Here the search runs over 9 crystals of space group Immm. The aim is a maximum atomic spin moment of 6.58 μB, within 0.10 μB, and each candidate is calculated separately with PBE+U in VASP 6.6.1.

We begin from the volume per atom of the candidates, available from earlier calculations and listed below.

```json
[
  {"candidate": "Gd3In5Ir6", "volume per atom (Å³)": 20.91},
  {"candidate": "Gd3Ga8Pt3", "volume per atom (Å³)": 18.82},
  {"candidate": "SrCa2Fe2O5", "volume per atom (Å³)": 13.77},
  {"candidate": "Sr3CoSb2O9", "volume per atom (Å³)": 13.30},
  {"candidate": "Gd3Ga5Pt2Ge4", "volume per atom (Å³)": 19.47},
  {"candidate": "Eu3Fe4Ge4", "volume per atom (Å³)": 19.36},
  {"candidate": "EuCo6Si6", "volume per atom (Å³)": 12.56},
  {"candidate": "EuFe6Re6", "volume per atom (Å³)": 15.02},
  {"candidate": "Fe2CoO3", "volume per atom (Å³)": 10.31}
]
```

The choice is guided by what earlier results show for crystals of space group Immm: a larger volume per atom usually comes with a larger maximum atomic spin moment.

Starting with Gd3Ga8Pt3, we find a maximum atomic spin moment of 6.94 μB.

This is too high, so the next candidate should have a smaller volume per atom: SrCa2Fe2O5, with a volume per atom of 13.77 Å³. It gives 3.68 μB.

To bring the value up, we move to a larger volume per atom and take EuFe6Re6, at 15.02 Å³. The calculation gives 6.63 μB.

This crystal is therefore the one we were looking for.